## CdSiN2 (Pna2_1): finding the thickness of a film with (010) faces that gives the wanted band gap

This report tracks a search: we vary the thickness of a film with (010) faces for CdSiN2 (Pna2_1) until its band gap reaches 1.72 eV within 0.01 eV, calculating with SCAN+rVV10 in VASP. We relax the crystal structures with HSE06 before these calculations. We restrict the search to 6.7, 10, 13.3 and 16.7 Å, since the setup allows runs at these settings only.

We begin with a run at 16.7 Å, which gives 1.82 eV. At the outermost setting the first run gives a value that is too high. The remaining candidates all lie on one side, and the next run, with 13.3 Å, gives 1.77 eV. The last step goes the right way but not far enough, so we continue to 10 Å. It gives 1.75 eV. The direction is right and the step too small. We go on to 6.7 Å and get 1.72 eV. This falls within the tolerance, which completes the search in four runs.

The table below lists all runs described above, in the order in which we made them.

| thickness (Å) | band gap (eV) |
|---|---|
| 16.7 | 1.82 |
| 13.3 | 1.77 |
| 10 | 1.75 |
| 6.7 | 1.72 |